## A search among crystals of four elements for a given effective hole mass

This page tracks a search through 14 crystals of four elements for an effective hole mass of 0.503 mₑ within 0.090 mₑ, with each candidate calculated separately in VASP at the revTPSS level. Structure relaxation was done separately with r2SCAN before the calculations shown here.

We start from the minimum direct gap of each candidate, which earlier calculations provide, as shown in the following table.

<table>
<tr><th>candidate</th><th>structure</th><th>minimum direct gap (eV)</th></tr>
<tr><td>La2ScAlSe6</td><td>Fm-3m</td><td>0.83</td></tr>
<tr><td>Ti2SnPb3O9</td><td>Cm</td><td>2.68</td></tr>
<tr><td>Si2GeSnO8</td><td>P3</td><td>3.78</td></tr>
<tr><td>Cd4Pb2Se3S3</td><td>P3m1</td><td>1.46</td></tr>
<tr><td>Sr3ZrHfO7</td><td>I4mm</td><td>3.63</td></tr>
<tr><td>La3GeN3O2</td><td>Fmm2</td><td>2.04</td></tr>
<tr><td>Al2Ga3InP6</td><td>Cm</td><td>1.45</td></tr>
<tr><td>Ba2ScNbO6</td><td>P4/mmm</td><td>0.68</td></tr>
<tr><td>Cs2SnPbBr6</td><td>Fm-3m</td><td>1.14</td></tr>
<tr><td>Sc2Ga2InN5</td><td>R3m</td><td>1.35</td></tr>
<tr><td>Al2Ga3InAs6</td><td>Cm</td><td>0.72</td></tr>
<tr><td>Sc2AlIn2N5</td><td>R-3m</td><td>1.85</td></tr>
<tr><td>AlInCu2O4</td><td>P2/m</td><td>1.16</td></tr>
<tr><td>Ba3CaNb2O9</td><td>P6_3/mmc</td><td>3.29</td></tr>
</table>

Among crystals of four elements, a larger minimum direct gap has mostly gone together with a larger effective hole mass in earlier results. We use this to choose the next candidate. The search begins with Ba3CaNb2O9, at 2.943 mₑ. The target lies below this value. The next crystal should have a smaller minimum direct gap, and Al2Ga3InAs6, at 0.72 eV, is chosen. Its result is 0.162 mₑ. Fitting a straight line through the two most recent results gives a minimum direct gap of about 1.04 eV, and the nearest remaining candidate, Cs2SnPbBr6 at 1.14 eV, yields 0.112 mₑ. The result for Cs2SnPbBr6 moved away from the target, against the rule of thumb, so the minimum direct gap is clearly not all that counts. The search continues. Because the result is too low, we choose Cd4Pb2Se3S3 next, whose minimum direct gap of 1.46 eV is larger. Its value is 0.884 mₑ. A straight line through the last two results puts the target at a minimum direct gap of about 1.30 eV. Of the remaining candidates, Sc2Ga2InN5 comes nearest with 1.35 eV, and it gives 0.480 mₑ. With this result the search is complete, as this crystal is the one we set out to find.